The biaxial strain in the (100) plane giving a mean nearest-neighbour distance of 2.6759 Å ± 0.0030 Å for SiSn3 (P-4m2) is sought. Runs are made with PBE in Quantum ESPRESSO 7.5. Only the settings -4.5, -3, -1.5 and 0 % are available for calculation.

Run 1, at 0 %: 2.7169 Å. Result so far: too high. It is known that stretching a crystal usually moves its atoms apart. Accordingly, −3 % was run next and gave 2.6775 Å. This falls within the tolerance, so no further settings were tried.